**Finding the right bulk modulus among crystals that contain gallium**

To find which of 8 crystals that contain gallium reached a bulk modulus of 64.92 GPa, within 2.00 GPa, candidates were calculated singly with PBE+rVV10L in VASP.

The table below shows the mean nearest-neighbour distance for every candidate, taken from earlier calculations.

```
candidate    structure  mean nearest-neighbour distance (Å)
Sc3GaGe          Pm-3m                                2.706
Ga2AsP           P-4m2                                2.410
GaAs       zinc blende                                2.478
GaP        zinc blende                                2.374
GaSb       zinc blende                                2.677
Sc3GaSi          Pm-3m                                2.681
GaN        zinc blende                                1.964
Sc3GaC           Pm-3m                                2.420
```

For crystals that contain gallium, earlier results suggested that a larger mean nearest-neighbour distance usually meant a lower bulk modulus, so the search followed that lead.

The first candidate was GaP, with a bulk modulus of 79.51 GPa. The value was too high, pointing to a larger mean nearest-neighbour distance. The next candidate, GaAs with 2.478 Å, gave 63.84 GPa. The match was close enough to 64.92 GPa, and the search among the crystals ended with this one.